## Setting biaxial strain in the (0001) plane to reach a chosen density in W2Mo2Se7S (P3m1)

For W2Mo2Se7S (P3m1), the question is which biaxial strain in the (0001) plane yields a density of 7.666 g/cm³, within 0.009 g/cm³. The answer is sought through rev-vdW-DF2 calculations performed with VASP 6.6.1. Calculations are available only at the following settings: 0, +0.5, +1 and +1.5 %.

The run at +0.5 % returns 7.779 g/cm³. At this stage the result is too high. It is known that stretching a crystal usually lowers its density. The search therefore moves to +1 %, where the value is 7.719 g/cm³. The straight line through the previous two results meets the target at about +1.44 %. Taking the nearest available setting, +1.5 %, the value obtained is 7.661 g/cm³. The target is thereby reached within the tolerance, which ends the search after a total of three runs.